Which of 13 crystals of space group I-42m has a maximum zone-centre phonon frequency without LO shift of 318.8 cm⁻¹, within 20.0 cm⁻¹? I calculate the maximum zone-centre phonon frequency without LO shift with PBE in the unnamed code, one candidate at a time.

For all candidates, the mean atomic mass is known in advance:

```
candidate	mean atomic mass (u)
CdCu2GeSe4	79
LuYAl2O6	41
Li2CdGeSe4	64
SrCaHf2O6	58
SrHf2PbO6	75
CdAg2GeSe4	90
SrCaRu2O6	43
NiPb3P4	101
CaBe3O4	16
CdAu2GeSe4	112
YAl2BiO6	45
SrNb2PbO6	58
SrSn2PbO6	63
```

Earlier results for crystals of space group I-42m show that those with a higher mean atomic mass mostly have a lower maximum zone-centre phonon frequency without LO shift. I used this to choose among the candidates. I start with SrSn2PbO6, whose maximum zone-centre phonon frequency without LO shift comes out at 698.0 cm⁻¹. The result is too high. I move to a higher mean atomic mass and try NiPb3P4 (101 u), which gives 325.8 cm⁻¹. With this result, the search is complete. This is the crystal I was after.